## Finding the pressure for a target lattice parameter c in TaNb2N3 (Immm)

Calculations with PBE in Quantum ESPRESSO are used to find a suitable pressure for TaNb2N3 (Immm). The target is a lattice parameter c of 9.3781 Å. The tolerance is 0.0030 Å. Calculations are restricted to the settings 0, 2, 4 and 6 GPa.

Run one uses 0 GPa. It yields 9.4005 Å.

The current value is too high. It is known that pressure usually shortens the lattice parameters. The search therefore moves to 2 GPa, which gives 9.3761 Å. The result matches the target of 9.3781 Å within the tolerance. No further runs are needed.